Problem: which of the 13 crystals that contain lutetium has a volume per atom of 11.02 Å³, to within 0.30 Å³? The volume per atom is calculated with PBE+U in VASP, one candidate at a time.

For every candidate the mean atomic mass is known in advance:

| candidate | mean atomic mass (u) |
|---|---|
| Lu3V2Sb3O14 (C2) | 55.28 |
| NaLuNi6O8 (P1) | 42.38 |
| Ba2LuCr3O8 (P4/mmm) | 52.40 |
| LuBi2ClO4 (P4/mmm) | 86.55 |
| Lu3ScV4O12 (Pm) | 48.28 |
| LuV4Co3O12 (C2/m) | 37.38 |
| LuV4Ag3O12 (C2/m) | 44.72 |
| Sr2Lu2Mn4O11 (Cmmm) | 48.47 |
| Lu3CrO6 (Cmc2_1) | 67.29 |
| Sr2LuV2O7 (I4mm) | 47.01 |
| GdLu4In4Pd2 (Pbam) | 139.02 |
| LuY2Mn3O9 (P6_3cm) | 44.11 |
| BaLu2V2O7 (Imm2) | 58.43 |

For crystals that contain lutetium, earlier results show the volume per atom is mostly larger where the mean atomic mass is higher. That points the way. Starting with Lu3V2Sb3O14, the calculated volume per atom is 12.33 Å³. Above target, so the next candidate has a lower mean atomic mass. This is LuV4Ag3O12, at 44.72 u, giving 11.06 Å³. We have found the crystal matching 11.02 Å³, after two runs.